### Finding the right strain along [010] under uniaxial stress for a chosen volume per atom in HfTi3O8 (Cmmm)

The task is to find the strain along [010] under uniaxial stress at which HfTi3O8 (Cmmm) has a volume per atom of 11.051 Å³, within 0.010 Å³, using PBEsol calculations in GPAW. Runs are possible at -1.5, -0.75, 0, +0.75 and +1.5 %, and at no other settings.

A first calculation is made at 0 %. It returns 10.917 Å³. The result so far is too low, and physics points the way: stretching a crystal usually gives it more volume. Moving accordingly to +0.75 % gives 10.980 Å³.

Going by a straight line through the last two runs, the target should be near +1.60 %. The nearest setting, +1.5 %, produces 11.045 Å³. That is within the tolerance, so the search ends after three runs.